### Screening films with (110) faces by electron affinity

The task is to find, among 9 films with (110) faces, a crystal whose electron affinity is 3.7 eV within 0.1 eV. The calculations use HSE06 in the unnamed code. They are done one candidate at a time. The following table lists the band gap of the candidates. All values come from earlier calculations.

| candidate | crystal structure | film | band gap (eV) |
|---|---|---|---|
| ZnBeTe2(110) | I-42d | 8.3 Å | 2.797 |
| HgZnTe2(110) | I-42d | 8.9 Å | 1.854 |
| Cu2SiS3(110) | Cmc2_1 | 16.3 Å | 2.509 |
| Mn2As2O7(110) | C2/m | 10.4 Å | 3.278 |
| Sr2ZnAsP(110) | Cmc2_1 | 4.1 Å | 1.610 |
| Cs4TlCl5(110) | I4 | 15.1 Å | 4.990 |
| Ba2Sn3O8(110) | C2/m | 17.1 Å | 3.599 |
| MgSiO3(110) | Cmcm | 7.7 Å | 4.496 |
| LaTaO4(110) | Cmc2_1 | 3.8 Å | 5.568 |

The trend holds within films with (110) faces. Earlier results link a larger band gap to a smaller electron affinity in most cases. So the band gap guides the choice.

1. First candidate: ZnBeTe2(110), with an electron affinity of 3.0 eV.
2. The result is too low. HgZnTe2(110) has a smaller band gap, namely 1.854 eV. It comes out at 3.7 eV.

This is the crystal we were looking for. Its result matches the target, 3.7 eV.